Finding the thickness of a film with (111) faces that gives Cu (fcc) a chosen work function

At which thickness of a film with (111) faces does the work function of Cu (fcc) reach 4.967 eV, within 0.003 eV? Calculations with rSCAN in GPAW 26.7.0 answer this. Calculations are available only at the following settings: 6.3, 8.4, 10.5 and 12.6 Å.

The search begins at 12.6 Å, where the result is 4.974 eV. Since the first run already sat at one end of the range of settings and its value was too high, the remaining candidates all lie on one side of it. Of these, 8.4 Å comes next, and it gives 4.919 eV. The results at 8.4 Å and 12.6 Å enclose the target. We therefore run at 10.5 Å, in between, and get 4.967 eV. So the answer is 10.5 Å, where the value is 4.967 eV. The search needed three runs.